For MoBi2O6 (Cmce), the pressure was sought at which the mean nearest-neighbour distance equalled 2.0418 Å to within 0.0004 Å. The runs used PBEsol in VASP. Only the settings 0, 4, 8 and 12 GPa were available for the runs.

Starting at 0 GPa, the calculated value was 2.0498 Å.

The run left the value too high. As pressure usually brings the atoms closer together, the setting was moved to 8 GPa, and the result was 2.0451 Å.

A linear estimate from the last two runs put the target at about 13.6 GPa, so the next run was made at the nearest available setting, 12 GPa. It gave 2.0416 Å.

This value was accepted as within the tolerance, which ended the search.